For SiSn (P-3m1), the question is which strain along [11-20] under uniaxial stress brings the transverse strain to 0.44 % within 0.05 %. Calculations with PBEsol in VASP 6.6.1 were used to find out. For this part of the report, the only settings that could be modelled were -2, -1, +1 and +2 %.

I started at -1 %, which gives 0.22 %. It is known that a crystal that is stretched in one direction usually shrinks across it. As the result up to this point was too low, this pointed towards -2 %, which gave 0.44 %. Since this is within the tolerance, the search stopped at this point, having taken two runs.